Out of 14 crystals of space group Amm2, we want the one with a maximum zone-centre phonon frequency without LO shift of 228.9 cm⁻¹, give or take 20.0 cm⁻¹. Each candidate gets its own PBE run in CP2K.

For each candidate we already know the mean atomic mass. Here it is:

```
candidate    mean atomic mass (u)
Al4BiP3                     51.23
Al4SbP3                     40.33
Ca2InAg                     75.71
Al4AsP3                     34.47
GeSnO3                      47.87
Al3InSb4                    85.35
Si2Sn3C3                    56.04
Ga4Sb3As                    89.89
ZrSiGe2                     66.14
BaSrZr2O6                   50.34
SiGe7                       67.06
Ga4Bi3As                   122.59
Ge7Sn                       78.39
Ti2CoNi3Si6                 41.60
```

Earlier results for crystals of space group Amm2 show a pattern. Those with a higher mean atomic mass mostly have a lower maximum zone-centre phonon frequency without LO shift. We use that to pick the next candidate. Start with Al4BiP3. It comes out at 418.8 cm⁻¹. Above target. Next is SiGe7, whose mean atomic mass is higher, at 67.06 u. We get 362.6 cm⁻¹. Too high. So next we want a higher mean atomic mass. That's Ge7Sn, at 78.39 u. It gives 263.4 cm⁻¹. Linear estimate: a mean atomic mass of about 82.33 u. Closest remaining: Al3InSb4, at 85.35 u. Value: 315.0 cm⁻¹. That's the wrong way for Al3InSb4, even though the rule of thumb said otherwise. So the mean atomic mass isn't everything. The search goes on. Since the value is too high, I choose a crystal with a higher mean atomic mass, namely Ga4Sb3As at 89.89 u. Its result is 223.1 cm⁻¹. Good. This is the crystal we wanted.